## Value of pressure giving a required maximum zone-centre phonon frequency without LO shift for Si2Ge (Imm2)

Which pressure gives Si2Ge (Imm2) a maximum zone-centre phonon frequency without LO shift of 490 cm⁻¹, within 1 cm⁻¹? This is determined with PET-OMAD-S in UPET. The available settings are limited to 0, 0.5, 1 and 2 GPa.

First run at 0 GPa: 475 cm⁻¹. Because the first run, at the end of the range, already came out too low, the search moves to the remaining side and continues with 1 GPa: 483 cm⁻¹.

By a straight line through the last two runs, the target lies near 1.88 GPa. At 2 GPa, the nearest available setting, the result is 490 cm⁻¹. The result is within the tolerance, and the search stops.